For Sr2ZrTiO6 (I4/m), the question is which pressure gives a minimum direct gap of 2.695 eV, with a tolerance of 0.006 eV. The runs use PBEsol in VASP 6.6.1. Calculations are available only at 0, 1.5, 3 and 6 GPa.

At 1.5 GPa, the first calculation gives 2.728 eV.

That is too high. To find out which way the value moves, a second run is made at 6 GPa, and it gives 2.822 eV.

Drawing a straight line through the last two results puts the target near -0.1 GPa. The run is made at 0 GPa, the nearest available setting, and gives 2.696 eV.

This meets the target of 2.695 eV within the tolerance, which ends the search.